### Selecting from crystals of two elements by target product of resistivity and mean free path

The aim is to find, among 13 crystals of two elements, one with a product of resistivity and mean free path of 6.73 ×10⁻¹⁶ Ω m², to within 0.40 ×10⁻¹⁶ Ω m². The product of resistivity and mean free path is calculated with PBEsol in VASP, one candidate at a time.

For each candidate, the volume per atom from earlier calculations is as follows.

```
candidate   structure  volume per atom (Å³)
TaB2           P6/mmm                  9.05
PtRu3           P-6m2                 13.76
PtRh3      Cu3Au type                 13.86
CuAu2          I4/mcm                 15.39
GaNi        CsCl type                 11.86
NbMo3            Immm                 15.82
GaRu        CsCl type                 13.37
TiFe        CsCl type                 12.35
Al2Cu            Cmcm                 14.28
AlAg3           Fm-3m                 16.26
Sc2C            P-3m1                 17.59
In2Ir          P4/mmm                 20.01
Ag3Pt            Pmmm                 16.09
```

In crystals of two elements, as earlier results show, a larger product of resistivity and mean free path mostly accompanies a larger volume per atom. The search uses this as a guide.

Starting with Sc2C, the calculated product of resistivity and mean free path is 15.08 ×10⁻¹⁶ Ω m². That is too high. The next candidate has a smaller volume per atom: TiFe (12.35 Å³), which gives 19.37 ×10⁻¹⁶ Ω m². The rule of thumb fails for TiFe, whose result lies further from the target. The volume per atom is not the only factor. The search goes on. As the value is above the target, TaB2 is chosen next for its smaller volume per atom of 9.05 Å³. It yields 5.82 ×10⁻¹⁶ Ω m². The result falls short, so a larger volume per atom is tried: GaNi, at 11.86 Å³, gives 7.00 ×10⁻¹⁶ Ω m². The search ends with this crystal, which meets the target after four runs.